**Finding a wanted estimated Vickers hardness among crystals of four elements**

Which of 12 crystals of four elements has an estimated Vickers hardness of 5.2 GPa, within 0.1 GPa? We calculate the estimated Vickers hardness one candidate at a time with PBEsol in VASP 6.6.1. Here is the formation energy of each candidate, as found in earlier calculations.

| candidate | structure | formation energy (eV/atom) |
|---|---|---|
| Al5SbAs3P | Cm | -0.3753 |
| Al2GaSb2As | Imm2 | -0.1784 |
| Ga2In2Sb3As | Pmm2 | -0.1082 |
| Al3SbAsP | Cm | -0.3421 |
| GaInBN3 | Imm2 | -0.2485 |
| In3AsPN | Imm2 | 0.0009 |
| Al3InAs3P | Amm2 | -0.3876 |
| GaInAsP | Pm | -0.2505 |
| Ga4SbAs2P | P-42m | -0.2495 |
| Al4SbAs2P | I-42m | -0.3687 |
| Al2GaSb2P | Cm | -0.2168 |
| In7Sb2As4P | R3m | -0.1312 |

For crystals of four elements, earlier results suggest a simple guide: a higher formation energy usually comes with a lower estimated Vickers hardness.

1. We start with GaInBN3, whose estimated Vickers hardness comes out as 15.3 GPa.
2. Since the result is above the target, we pick a crystal with a higher formation energy, namely In3AsPN (0.0009 eV/atom). It gives 4.6 GPa.
3. Too low. We move to Ga2In2Sb3As, whose formation energy is lower at -0.1082 eV/atom, and get 3.8 GPa.
4. With Ga2In2Sb3As, the result went the wrong way, so the formation energy clearly is not the whole story. We keep searching. We need to go up, so we try a lower formation energy: Al2GaSb2As at -0.1784 eV/atom, which gives 4.8 GPa.
5. The last two results, joined by a straight line, call for a formation energy of about -0.2065 eV/atom. We take Al2GaSb2P, the nearest remaining match at -0.2168 eV/atom, and get 5.2 GPa.

That lies close enough to 5.2 GPa, so this is the crystal the search was meant to find.